Finding a target lattice parameter c among crystals of space group I4_1md

The search covers 9 crystals of space group I4_1md and looks for a lattice parameter c of 6.40 Å ± 0.02 Å. Each candidate gets its own rigid-ion Morse calculation in LAMMPS. The mean atomic mass of each candidate, known beforehand, appears below.

```
candidate,mean atomic mass (u)
ZrSiO4,30.55
SnSiO4,35.13
SiGeO4,27.45
ZrSnO4,45.66
TiSiO4,23.32
TiGeO4,30.75
ZrTiO4,33.85
TiSnO4,38.43
GeSnO4,42.56
```

Among crystals of space group I4_1md, earlier results show that a higher mean atomic mass mostly goes with a larger lattice parameter c. This guides the choice. We start with SnSiO4. Its lattice parameter c comes out as 5.93 Å. The value is too low. Next comes ZrSnO4, with a higher mean atomic mass of 45.66 u, and it gives 6.41 Å. The result matches the target of 6.40 Å within the tolerance. This is the crystal the search looks for.